Finding a crystal with a chosen volume per atom among crystals of space group I-4m2

The task is to find a crystal with a volume per atom of 35.7 Å³ among 9 crystals of space group I-4m2. A result within 0.6 Å³ counts. We run r2SCAN in GPAW, one candidate at a time.

The mean atomic mass needs no new calculation. Here are the known values for all candidates.

```
candidate  mean atomic mass (u)
In2BSb2As                  93.1
ZrBN2Cl                    33.1
Cd3Se2S                    87.9
PbBiSbTe4                 149.8
NbAlSi2O8                  25.3
Ge5Sn                      80.3
Cd2HgS3                    86.9
GaSi                       48.9
TlAuSe2                   139.8
```

We can use a trend seen in crystals of space group I-4m2. Those with a higher mean atomic mass mostly have a larger volume per atom.

We begin with In2BSb2As. Its calculated volume per atom is 26.7 Å³.

Since the value is too low, a crystal with a higher mean atomic mass is chosen next. This is TlAuSe2, with 139.8 u, and it gives 25.8 Å³.

This is a setback. TlAuSe2 took us away from the target, against the rule of thumb. The mean atomic mass alone does not decide the result. We go on. With the result below the target, the search moved to PbBiSbTe4, whose mean atomic mass is higher at 149.8 u, and obtained 35.7 Å³.

That is our crystal. In total we made three runs.